The exercise asked at which biaxial strain in the (0001) plane the in-plane stress of MgS (P6_3mc) reached 2.143 GPa, within 0.200 GPa. Calculations with PBE+D3 in SIESTA were used to answer it. The available settings were -2.4, -1.2, +1.2 and +2.4 %, and no calculations were made between or beyond them.

The first run, at -2.4 %, gave -2.537 GPa.

At this stage the value was too low. It is known that more stretching needs more tensile stress. The search therefore continued with +1.2 %, and the result was 1.100 GPa.

Drawing a straight line through the last two results, we estimated the target at about +2.2 %. We ran at +2.4 %, the nearest available setting, and obtained 2.195 GPa.

This was within the tolerance of the target, and the search ended after three runs.